The question is at which pressure the basal-plane phonon-limited resistivity at 300 K of NiS (NiAs type) comes to 47.9 μΩ cm, within 0.4 μΩ cm. It is settled by PBEsol calculations run in the unnamed plane-wave code. Possible settings: 0, 5, 10 and 15 GPa only.

Run one is at 0 GPa and gives 52.3 μΩ cm. First run at an end of the range: too high. Remaining settings all lie on one side, and 5 GPa is next, with 47.8 μΩ cm. This is within the tolerance, so the search ends.